We search for the biaxial strain in the (11-20) plane that brings the minimum direct gap of ScGaN2 (P3m1) to 1.863 eV within 0.030 eV, using LDA in CP2K 2026.2. The available runs cover 0, +1.5, +3 and +4.5 % and no settings in between.

A first calculation at 0 % returns 2.373 eV. The search opens at the extreme end of the range, and the result there is too high. That leaves settings on one side only. We run +1.5 % next and obtain 2.287 eV. We need to go further in the same direction and run +3 %, which returns 2.086 eV. The straight line through the two latest runs hits the target at about +4.7 %. We take +4.5 %, the nearest setting, and obtain 1.873 eV. This lies within the tolerance around the target of 1.863 eV, so the search stops after four runs.